The aim is to identify, among 9 crystals of space group Ibam, a crystal with a density within 0.090 g/cm³ of 3.591 g/cm³. The density is obtained with PBE+D3(BJ) in VASP 6.6.1 for a single candidate at a time. Each candidate is listed below with its mean atomic mass, a quantity already known:

```
candidate  mean atomic mass (u)
BeI2                         88
BeBr2                        56
SiTe2                        94
MgCl2                        32
CdCl2                        61
ZnCl2                        45
SiSe2                        62
BeCl2                        27
SiS2                         31
```

Within crystals of space group Ibam, earlier calculations show that a higher density mostly accompanies a higher mean atomic mass. Candidates are chosen with this in mind.

1. Starting with SiSe2, one obtains a density of 3.806 g/cm³.
2. As the result exceeds the target, the next candidate should have a lower mean atomic mass. BeBr2, with 56 u, gives 3.554 g/cm³.

The search thus ends with this crystal, whose value matches the target of 3.591 g/cm³ within the tolerance.